## Finding the biaxial strain in the (0001) plane that gives LiBSe2 (P3m1) a chosen maximum zone-centre phonon frequency without LO shift

The question is which biaxial strain in the (0001) plane brings the maximum zone-centre phonon frequency without LO shift of LiBSe2 (P3m1) to 814.2 cm⁻¹, within 2.0 cm⁻¹. Runs with revPBE+D3(BJ) in CP2K 2026.2 are used to find it. The search is restricted to -1.5, 0, +1.5 and +3 %, since runs are possible at these settings alone.

The first run, at 0 %, gives 803.0 cm⁻¹. The result lies below the target. To find the direction, a second run follows at -1.5 %, giving 814.5 cm⁻¹. The result meets the target of 814.2 cm⁻¹ within the tolerance. No further run is needed, and the search ends after two runs.